The goal is to find the biaxial strain in the (100) plane at which the strain normal to the plane for ZrPtSe4 (P2/c) comes to -0.466 %, within 0.090 %. I ran PBE+D3(BJ) calculations in the unnamed code at several settings. Keep in mind that runs are only possible at -1, -0.5, +0.5 and +1 %, so the answer has to be one of those settings.

Starting at -1 %, the result is 0.951 %. The value so far is too high. Since a crystal that is stretched in a plane usually gets thinner across it, the next setting to try is +0.5 %, which gave -0.472 %.

That sits within the tolerance of the target, so no further runs are needed. Total: two runs. Between the calculated settings, interpolation puts exactly -0.466 % at around +0.494 %.